# Finding the biaxial strain in the (001) plane that gives ZnSiN2 (Pna2_1) a target minimum direct gap

For ZnSiN2 (Pna2_1), the goal is a minimum direct gap of 5.923 eV within 0.007 eV, and PBE0@PBE calculations in GPAW 26.7.0 are used to find the biaxial strain in the (001) plane that achieves it. The calculations start from structures that had already been relaxed with r2SCAN. Only the settings -0.5, 0, +0.5 and +1 % were available for the calculations, and any answer must be drawn from them.

The search opens with a run at 0 %, which gives 5.907 eV. The value is too low. Because one run cannot indicate the direction, a second one at +0.5 % is needed, and it gives 5.868 eV. The last step went the wrong way, so the next run is at −0.5 %, on the other side. It gives 5.942 eV. Neither −0.5 % nor 0 % meets the target within the tolerance, even though these neighbouring settings give results on either side of 5.923 eV. The smaller deviation belongs to 0 %, which gives 5.907 eV, while a straight line between the two results reaches the target near −0.23 %.